**Target uniaxial stress for Al3SbAs2 (P3m1): search over strain along [0001] under uniaxial stress**

Goal: a uniaxial stress of -0.7 GPa for Al3SbAs2 (P3m1), within 0.2 GPa, by varying the strain along [0001] under uniaxial stress. All runs use PBEsol in VASP. The available settings are -1.5, -0.75, +0.75 and +1.5 %. Runs at other settings are not possible.

At -1.5 %, the first calculation gives -1.7 GPa. With the value too low, the search moves toward +0.75 % because more stretching needs more tensile stress. That run gives 0.8 GPa. From a straight line through the last two results, the target lies near -0.60 %. At -0.75 %, the closest available setting, the result is -0.8 GPa. The tolerance is met, which completes the search after three runs.